Goal: find the pressure at which the minimum direct gap of Rb2Se (antifluorite) reaches 2.197 eV, within 0.020 eV. Calculated with PBEsol in GPAW 26.7.0. We can compute at 0, 0.5, 1 and 2 GPa and at no other settings.

Initial setting 1 GPa. Got 2.354 eV. Over the target. A second setting is needed, 0.5 GPa. Result is 2.273 eV.

From a straight line through the last two results: about 0.03 GPa. Nearest setting, 0 GPa, gives 2.184 eV. The result is within the tolerance. The search is finished after three runs.